# A search among crystals that contain nitrogen for a chosen band gap

Among 11 crystals that contain nitrogen, we look for a band gap of 3.2 eV, within 0.1 eV. Calculations with WC in Quantum ESPRESSO test the candidates one after another. Each crystal structure was first relaxed with PBE, then used in these calculations. The table lists the known mean atomic mass of each candidate:

```
candidate    structure  mean atomic mass (u)
AlInBN3           P3m1                    32
ZrTiMo4N6         P3m1                    51
ZrW2N3            C2/m                    83
ZrHfN2           P-3m1                    74
CsKBrNO8         I-4m2                    33
ScInN2              C2                    47
Si3N4            Fd-3m                    20
GaInN2              Cm                    53
Sc2AlGaB2N6         Cm                    24
Si3N4            I-43d                    20
AlGa5PN5          P3m1                    40
```

A rule from earlier results applies to crystals that contain nitrogen. Those with a higher mean atomic mass mostly have a smaller band gap. So the mean atomic mass guides the choice. For AlGa5PN5, the first candidate, the calculation gives 0.0 eV. The value is below the target. Next is Si3N4 (Fd-3m), with a lower mean atomic mass of 20 u. It gives 3.2 eV. It meets the tolerance. This crystal is the answer, found after two runs.